Calculations in Quantum ESPRESSO with rVV10 give the band gap of one candidate at a time. The search covers 14 crystals that contain aluminium. The target is 4.254 eV, within 0.200 eV. The structures were relaxed beforehand with PBEsol, a different method.

Known beforehand is the mean atomic mass of each candidate:

```
candidate             mean atomic mass (u)
Hf4AlN3 (P6_3/mmc)                    97.9
Al5As2P3 (I-4m2)                      37.8
AlGa2SbAs2 (Cm)                       73.0
AlGa2As3 (Cm)                         65.2
ScAl2InN4 (P-42m)                     33.7
AlAs (rock salt)                      51.0
Sc6AlInN8 (P-42m)                     32.7
AlN (wurtzite)                        20.5
Cs2NaAlCl6 (Fm-3m)                    52.8
Al2Cu (I4/mcm)                        39.2
Al2Pt (antifluorite)                  83.0
Y6AlInN8 (P-42m)                      49.2
AlCuBi2P2 (C2)                        95.1
AlGaIn2Bi2As2 (Pmm2)                 111.8
```

Among crystals that contain aluminium, a higher mean atomic mass mostly goes with a smaller band gap. Earlier results show this. We use it to pick the next candidate. The first candidate is ScAl2InN4. Its band gap comes out at 2.310 eV. Below target, so the search turns to a lower mean atomic mass. AlN has 20.5 u and gives 4.215 eV. This is within the tolerance. It is the crystal we were looking for.